We want the biaxial strain in the (010) plane that brings the minimum direct gap of Sn2SeS (Pmn2_1) to 0.96 eV, to within 0.02 eV. Calculations with rev-vdW-DF2 in VASP 6.6.1 are used to find it. The available settings are -1.5, 0, +1.5 and +3 %. Calculations at any other setting cannot be requested.

A first run at +3 % yields 1.02 eV. With the first result too high and the first setting already at the edge of the range, there is only one direction left to search. Running +1.5 % next gives 0.95 eV. With that, the target is reached within the tolerance and the workflow stops.